### Locating a crystal of specified ionisation energy among films with (110) faces

Among 14 films with (110) faces, one is sought whose ionisation energy lies within 0.1 eV of 7.6 eV. The ionisation energy is obtained candidate by candidate from PBEsol calculations in GPAW.

For each candidate, the band gap has already been calculated. The values are as follows.

| candidate | crystal structure | film | band gap (eV) |
|---|---|---|---|
| SrCaSbI(110) | P4/mmm | 6.6 Å | 0.81 |
| HgTe(110) | zinc blende | 6.9 Å | 0.78 |
| InSb(110) | zinc blende | 18.4 Å | 0.35 |
| Na2PtH6(110) | Fm-3m | 10.2 Å | 3.51 |
| GaCuSe2(110) | I-42d | 11.9 Å | 0.91 |
| Ba2CaMoO6(110) | Fm-3m | 8.8 Å | 1.88 |
| ZnCl2(110) | I-42d | 7.8 Å | 3.80 |
| YScInN3(110) | I4mm | 7.0 Å | 0.90 |
| ScAlN2(110) | P4/mmm | 8.6 Å | 1.28 |
| CsCl(110) | rock salt | 7.3 Å | 4.01 |
| Si(110) | C2/m | 10.2 Å, H-capped | 1.36 |
| MgTe2(110) | Pa-3 | 5.0 Å | 1.02 |
| NaNO2(110) | Imm2 | 11.9 Å | 2.42 |
| Cd2As2SeO6(110) | – | 11 Å, Se at the surface | 1.64 |

Among films with (110) faces, a larger band gap has mostly gone with a higher ionisation energy in earlier results, and the choice is guided by this.

The search begins with Si(110), which gives 4.8 eV. The result falls short of the target. The next candidate is therefore ZnCl2(110), whose band gap is larger at 3.80 eV, and it yields 7.7 eV. The result falls within the tolerance of the target, so this is the crystal being sought.